Determination of the pressure that yields a prescribed lattice parameter c in Hf2WSiC4 (P3m1)

The pressure at which the lattice parameter c of Hf2WSiC4 (P3m1) reaches 11.055 Å, within 0.006 Å, is sought here by calculations with r2SCAN in GPAW. The settings considered here are restricted to 0, 2, 4 and 6 GPa.

A first calculation at 0 GPa gives 11.106 Å.

It is known that pressure usually shortens the lattice parameters. With the current value too high, the calculation was therefore repeated at 4 GPa, which yielded 11.042 Å.

As 0 GPa and 4 GPa give values on either side of the target, the setting 2 GPa between them is examined, yielding 11.072 Å.

The results for 2 GPa and 4 GPa lie on either side of 11.055 Å, and no other settings are available between them. Since both miss the tolerance, the search is concluded without success. The closer result, 11.042 Å, belongs to 4 GPa, and a linear estimate places the target near 3.1 GPa.